We looked for a crystal with a net spin moment per atom of 1.30 μB, give or take 0.03 μB, among 10 crystals of space group I4mm that contain platinum. Candidates were calculated one by one with PBE in VASP 6.6.1.

The mean nearest-neighbour distance of every candidate is already known from earlier calculations:

| candidate | mean nearest-neighbour distance (Å) |
|---|---|
| Fe2Co6Ni6PdPt | 2.51 |
| SmPtSi3 | 2.56 |
| FeNi3Pt | 2.53 |
| FeNiPt | 2.50 |
| CoNiPt | 2.53 |
| FeCoPt | 2.51 |
| Fe2Co2Pt3 | 2.57 |
| CoPdPt | 2.63 |
| CoCuPt | 2.57 |
| Au6Pt6WMo3 | 2.79 |

In earlier results for crystals of space group I4mm that contain platinum, the ones with a larger mean nearest-neighbour distance have mostly had a smaller net spin moment per atom. We use this to pick the next candidate.

First up is CoNiPt. Its net spin moment per atom comes out at 0.94 μB.

Since that is too low, we pick Fe2Co6Ni6PdPt, whose mean nearest-neighbour distance is smaller at 2.51 Å. Its result is 1.28 μB.

This is the crystal the search was after, found after two runs.